Finding the biaxial strain in the (001) plane that gives RbI (CsCl type) a chosen minimum direct gap

Runs with r2SCAN in GPAW 26.7.0 are used to find the biaxial strain in the (001) plane that brings the minimum direct gap of RbI (CsCl type) to 4.29 eV, within 0.01 eV. The choice is limited to -2, -1, 0, +1 and +2 %, since runs are possible only there.

A first run at 0 % yields 4.40 eV. The result lies above the target, and one run cannot tell which way to move. Trying +2 % gives 4.18 eV. The last two runs, joined by a straight line, point to about +1.0 %. At +1 %, the nearest available setting, the value is 4.29 eV. That is close enough to 4.29 eV. The search needed three runs in all.